# Target volume per atom of NbRuO4 (Cmmm): search over the biaxial strain in the (001) plane

We search for the biaxial strain in the (001) plane that gives NbRuO4 (Cmmm) a volume per atom of 11.52 Å³ within 0.01 Å³. The volume per atom is calculated with PBE in SIESTA. Only the settings -1, 0, +1 and +2 % are available for calculation.

The search starts at 0 %, which gives 11.44 Å³.

The last result was too low. The relevant physical fact is that stretching a crystal usually gives it more volume. Accordingly, +1 % was chosen next. This run gave 11.52 Å³. This is within the tolerance. The search is complete.